Setting the volume per atom of Si5C (P-6m2) by adjusting the biaxial strain in the (0001) plane

Using r2SCAN as run in VASP 6.6.1, calculations are performed for Si5C (P-6m2) at several values of the biaxial strain in the (0001) plane until its volume per atom lies within 0.020 Å³ of 16.819 Å³. Only the settings -0.5, 0, +0.5 and +1 % are available for the runs.

The initial run is made at 0 % and gives 16.676 Å³.

So far the value is too low. Since stretching a crystal usually gives it more volume, the next setting should lie on the side that corrects this, and +0.5 % was chosen. It gave 16.818 Å³. This result lies close enough to the target, so no further runs are needed.